The substitution energy of indium-doped crystals and the choice of one crystal to match a target

The exercise asked which of 9 indium-doped crystals had a substitution energy of 1.696 eV, within 0.200 eV. The substitution energy was calculated with PBEsol in VASP, one candidate at a time. The table below lists the change in volume per atom of each candidate, taken from earlier calculations.

```
candidate  crystal structure                                                               defect  change in volume (%)
TiTaAl6                 Cmmm                                           In-doped, cell of 32 atoms                   1.4
Al2AsP                  P3m1                                           In-doped, cell of 36 atoms                   1.1
ZnN2O6                  Pa-3                                           In-doped, cell of 36 atoms                   1.3
WSi2                    Immm  In-doped, −0.5% biaxial strain in the (100) plane, cell of 27 atoms                   1.3
Si3N4                 P6_3/m                                           In-doped, cell of 28 atoms                   4.8
PbTiO3                  P4mm                                           In-doped, cell of 30 atoms                   6.7
MgGa2O4                 Imma                                           In-doped, cell of 28 atoms                   2.8
Zn6SeS5                 P3m1                                           In-doped, cell of 36 atoms                   2.7
CoSnO2                  R-3m                                           In-doped, cell of 28 atoms                  -0.4
```

Earlier data on indium-doped crystals showed a larger change in volume per atom mostly paired with a higher substitution energy. The next candidate was chosen with this in mind.

Starting with In-doped TiTaAl6, we found a substitution energy of 0.954 eV. The last value fell short of the target, so In-doped Zn6SeS5, with its larger change in volume per atom of 2.7 %, was calculated next, giving 1.723 eV. This crystal met the target within the tolerance, and the search ended after two runs.